The search covers 9 crystals of space group I4/mmm for an elastic constant C44 of 53 GPa ± 5 GPa. Each candidate is calculated separately with SevenNet-l3i5+D3(BJ) in SevenNet. The table lists the formation energy of every candidate, taken from earlier calculations.

| candidate | formation energy (eV/atom) |
|---|---|
| Na5Cl4F | -2.02 |
| Sr4Sb2O | -1.64 |
| Na2La2Si3O10 | -2.82 |
| Sc4AlN5 | -1.90 |
| Cd3Br4F2 | -1.28 |
| Li2MgSb2O7 | -1.74 |
| Cs2SnI4Br2 | -1.32 |
| Sc4InN5 | -1.65 |
| Zr4HfO10 | -3.40 |

Among crystals of space group I4/mmm, a higher formation energy has mostly gone with a lower elastic constant C44 in earlier results. The search uses this to choose candidates.

Starting with Cd3Br4F2, the calculated elastic constant C44 is 3 GPa.

Sc4AlN5 follows, chosen for its lower formation energy of -1.90 eV/atom. Result: 154 GPa.

Linear estimate: formation energy near -1.49 eV/atom. The nearest remaining candidate, Sr4Sb2O at -1.64 eV/atom, gives 15 GPa.

From a straight line through the last two points, the target lies at a formation energy of roughly -1.71 eV/atom. Li2MgSb2O7, with -1.74 eV/atom, comes closest and gives 53 GPa.

The result lies within the tolerance, so the search stops at this crystal.